From 12 crystals that contain rubidium, a crystal is to be identified whose bulk modulus is 17.34 GPa, within 1.00 GPa. The bulk modulus is obtained one candidate at a time from PET-MAD-S 1.6+D3(BJ) calculations in UPET.

Earlier calculations give the following values of formation energy for the candidates.

```
candidate	formation energy (eV/atom)
Rb2B2SeS5 (P2_1)	-0.91
CsRbTiF6 (P3m1)	-3.59
CsRbSnF6 (P3m1)	-3.05
Rb2KF3 (C2/c)	-2.97
Rb4TiPtH12 (P-3m1)	-0.25
Rb2MgZnF6 (P4/mmm)	-3.24
Rb5KF6 (C2/m)	-2.96
Rb8SeS3 (Pm-3m)	-1.29
RbLaF4 (R-3m)	-4.03
Rb2BaZnF6 (P4/mmm)	-3.13
Rb4B4Se5S7 (P1)	-0.85
Rb4SrSe2F2 (P4/mmm)	-1.81
```

The choice is guided by earlier results for crystals that contain rubidium: where the formation energy is higher, the bulk modulus mostly takes a smaller value. The search begins with Rb2BaZnF6. Its bulk modulus is calculated to be 42.59 GPa. As the value exceeds the target, the next candidate should have a higher formation energy. This is Rb8SeS3, at -1.29 eV/atom, which gives 18.03 GPa. This crystal is therefore the one sought, and the search ends.